Goal: find the biaxial strain in the (0001) plane that gives LaCl3 (P6_3/m) a minimum direct gap of 4.993 eV, to within 0.010 eV. Each run is an r2SCAN calculation in Quantum ESPRESSO. All crystal structures had been relaxed with PBE before these calculations. We can only run the calculations at 0, +1.2, +2.4 and +3.6 %.

The first run, at 0 %, gives 5.080 eV. The first run used an end setting and gave a value that was too high. Only settings on one side remain. The next is +1.2 %, which gives 4.999 eV. This lies within the tolerance of the target. The search took two runs.